### Tuning Hg2TeSe (R3m) to a wanted uniaxial stress by varying the strain along [0001] under uniaxial stress

We want the strain along [0001] under uniaxial stress at which Hg2TeSe (R3m) has a uniaxial stress of 1.04 GPa, give or take 0.10 GPa. The runs below use PET-OMat-S in UPET. You can't pick an arbitrary value here. Runs are possible only at -2, -1, +1 and +2 %.

The first run, at −1 %, gives −0.48 GPa. The value so far is too low. Since more stretching needs more tensile stress, the next setting to try is +1 %, and that gives 0.56 GPa.

Drawing a straight line through the last two points puts the target near +1.9 %. The closest setting I can use is +2 %, and it gives 1.07 GPa. That is within the tolerance, so the search stops here.